# Finding the share of Si replaced by Ga that gives TiSi2 (Cmcm) a wanted lattice parameter c

At which share of Si replaced by Ga does the lattice parameter c of TiSi2 (Cmcm) reach 3.654 Å, within 0.003 Å? To answer this, calculations with PET-OMat-S in UPET are run at several settings. The calculations, however, can only be carried out at 0, 5, 12.5 and 25 %, and at no other settings.

Starting at 5 %, we obtain 3.599 Å. Because the value falls short of the target and one point alone does not reveal the trend, we add a run at 12.5 %, which yields 3.613 Å. The last step went the right way but not far enough, so the next run is at 25 %, further on. It gives 3.654 Å. This lies within the tolerance of the target, so the search ends here.